### Searching crystals that contain silicon for a given mean nearest-neighbour distance

The aim is to find, among 10 crystals that contain silicon, a crystal with a mean nearest-neighbour distance of 2.3945 Å within 0.0300 Å. Candidates are calculated one after another with PBEsol+U in VASP.

The known values of the mean atomic mass for all candidates are as follows.

| candidate | structure | mean atomic mass (u) |
|---|---|---|
| ZnAg2SiSe2S2 | C2 | 66.4 |
| ZnSiO3 | R-3 | 28.3 |
| Cu2SiO4 | I-42m | 31.3 |
| MgSiSbAs | I2_12_12_1 | 62.3 |
| ZnSiO3 | Imm2 | 28.3 |
| ZnCu2SiSe2S2 | C2 | 55.3 |
| HfZn2SiO6 | R3 | 43.3 |
| SiGeO4 | Cmmm | 27.5 |
| ZnSiAs2 | I-42d | 60.8 |
| SiGeO4 | F-43m | 27.5 |

Earlier results indicate that, for crystals that contain silicon, the mean nearest-neighbour distance is mostly larger where the mean atomic mass is higher. The choice of candidates follows this pattern.

We start with ZnCu2SiSe2S2, which gives 2.2376 Å.

The result lies below the target. The next candidate therefore has a higher mean atomic mass: MgSiSbAs, at 62.3 u, which gives 2.4971 Å.

A linear estimate from the last two results places the target near a mean atomic mass of 59.5 u. The closest remaining candidate is ZnSiAs2 (60.8 u), which yields 2.3820 Å.

The result is close enough to 2.3945 Å, so this crystal is the one the search was looking for.